**Dependence of the density of Al3In2P5 (Imm2) on share of P replaced by As**

A series of MACE-MPA-0 calculations with MACE was used to identify the share of P replaced by As at which the density of Al3In2P5 (Imm2) comes to 4.252 g/cm³, within 0.050 g/cm³. Calculations are available only at the following settings: 0, 40, 60, 80 and 100 %.

The search started at 40 % with a result of 3.855 g/cm³. As the result lies below the target and a single run does not indicate which way to proceed, we tried 60 %, which gives 4.076 g/cm³.

Drawing a straight line through the two most recent runs gives an estimate of about 76 %. The nearest setting available is 80 %, which yields 4.268 g/cm³. This agrees with the target of 4.252 g/cm³ within the tolerance, and the search ends after three runs.